Candidates from a set of 10 films that contain gallium are calculated one at a time with LDA in CP2K, until one shows an electron affinity of 4.75 eV within 0.08 eV. A relaxation with PBE provides the crystal structures used here.

For each candidate, the band gap is known from earlier calculations and appears in the table below.

| candidate | crystal structure | film | band gap (eV) |
|---|---|---|---|
| ScGaN2(010) | Pmmn | 6.7 Å | 1.547 |
| GaInAsP(100) | Pmn2_1 | 8.3 Å | 1.138 |
| Al4GaAs5(11-20) | R3m | 4.1 Å | 1.846 |
| Al2GaIn2Sb5(100) | Imm2 | 9.1 Å | 0.814 |
| GaAlN2(100) | Pmn2_1 | 6.3 Å | 2.192 |
| Ga2O3(100) | C2/m | 18.2 Å | 1.802 |
| Al4GaAsP4(010) | Cm | 7.9 Å | 1.273 |
| GaInO3(001) | C2/m | 17.9 Å | 0.353 |
| Ga6Sb3AsP2(10-10) | P31m | 6.2 Å | 0.425 |
| GaCuSeS(010) | Cc | 3.9 Å | 1.910 |

Among films that contain gallium, a larger band gap mostly goes with a smaller electron affinity in earlier results. We use this trend to choose the next candidate.

The search begins with Al4GaAs5(11-20), which yields 3.79 eV. Being below the target, this points to a crystal with a smaller band gap, and Al4GaAsP4(010), at 1.273 eV, yields 4.43 eV. The straight line through the last two results meets the target at a band gap of about 0.986 eV, so GaInAsP(100), with 1.138 eV, comes next. It gives 4.13 eV. The calculation for GaInAsP(100) runs against the rule of thumb and moves away from the target, so factors besides band gap play a role. We continue. Being below the target, this points to a crystal with a smaller band gap, and Ga6Sb3AsP2(10-10), at 0.425 eV, yields 4.77 eV. This crystal is the one sought, and the search ends.